Which of the crystals with the zinc-blende structure has the wanted shear modulus

One candidate at a time, SevenNet-l3i5+D3(BJ) calculations in SevenNet 0.13.0 give the shear modulus of 11 crystals with the zinc-blende structure, until one reaches 59.5 GPa within 2.0 GPa. The candidates and their mean nearest-neighbour distances, as found in earlier calculations, are these:

```json
[
  {"candidate": "InN", "mean nearest-neighbour distance (Å)": 2.18},
  {"candidate": "ZnSe", "mean nearest-neighbour distance (Å)": 2.45},
  {"candidate": "BAs", "mean nearest-neighbour distance (Å)": 2.07},
  {"candidate": "ZnO", "mean nearest-neighbour distance (Å)": 1.99},
  {"candidate": "SiC", "mean nearest-neighbour distance (Å)": 1.88},
  {"candidate": "HgSe", "mean nearest-neighbour distance (Å)": 2.68},
  {"candidate": "CdSe", "mean nearest-neighbour distance (Å)": 2.65},
  {"candidate": "BeSe", "mean nearest-neighbour distance (Å)": 2.22},
  {"candidate": "GaAs", "mean nearest-neighbour distance (Å)": 2.46},
  {"candidate": "AlAs", "mean nearest-neighbour distance (Å)": 2.46},
  {"candidate": "InAs", "mean nearest-neighbour distance (Å)": 2.65}
]
```

Earlier results for crystals with the zinc-blende structure show that those with a larger mean nearest-neighbour distance mostly have a lower shear modulus. This guides the choice among the candidates. For ZnSe, calculated first, the result is 21.4 GPa. The result is below the target. We turn to BAs, whose mean nearest-neighbour distance is smaller at 2.07 Å, and obtain 58.5 GPa. The search stops here, since this crystal meets the requirement. It took two runs.